Among 9 sheets that contain selenium, one with a minimum direct gap of 0.805 eV is sought. The tolerance is 0.030 eV. Calculations use rev-vdW-DF2 in Quantum ESPRESSO and cover one candidate per run. Known values of the mean nearest-neighbour distance from earlier calculations are listed for all candidates.

```
candidate                           form  mean nearest-neighbour distance (Å)
Ge2Sb2Se5                   single layer                               2.8057
Mo4Se5S3                    single layer                               2.4586
MoTeSe        parallel, Te over a hollow                               2.6065
PtSeS                           2 layers                               2.4407
PtSe2                       single layer                               2.5209
As2Se3                          2 layers                               2.5394
GeSe       turned 180°, Ge over a hollow                               2.5538
Sc2Te2Se                    single layer                               2.8279
ZrHfSe3S                    single layer                               2.6174
```

Earlier results for sheets that contain selenium show a trend. Those with a larger mean nearest-neighbour distance mostly have a smaller minimum direct gap. This guides the choice of candidates.

The search starts with Ge2Sb2Se5. The calculated minimum direct gap is 0.739 eV.

The value lies below the target. So the next candidate should have a smaller mean nearest-neighbour distance. ZrHfSe3S is chosen, at 2.6174 Å. Its result is 0.588 eV.

The step to ZrHfSe3S went the wrong way. The mean nearest-neighbour distance is therefore not the only factor. Since the value is too low, As2Se3 follows. Its mean nearest-neighbour distance of 2.5394 Å is smaller. The calculation gives 0.786 eV.

The tolerance is met. This crystal is the result of the search.